Al2GaInO6 (Cm): control of the density by variation of the biaxial strain in the (100) plane

The aim is to identify the biaxial strain in the (100) plane for which the density of Al2GaInO6 (Cm) equals 5.09 g/cm³ to within 0.01 g/cm³. This is addressed by calculations with VASP 6.6.1 at the PBE level. Only the settings -3, -1.5, 0, +1.5 and +3 % could be sampled in the runs.

The initial run is performed at -1.5 % and gives 5.03 g/cm³.

The last value was found to be too low. This points to the side of -3 %, because stretching a crystal usually lowers its density, and a value of 5.09 g/cm³ was obtained with that setting.

This result meets the target within the tolerance. The search was accordingly concluded, two runs having been made in all.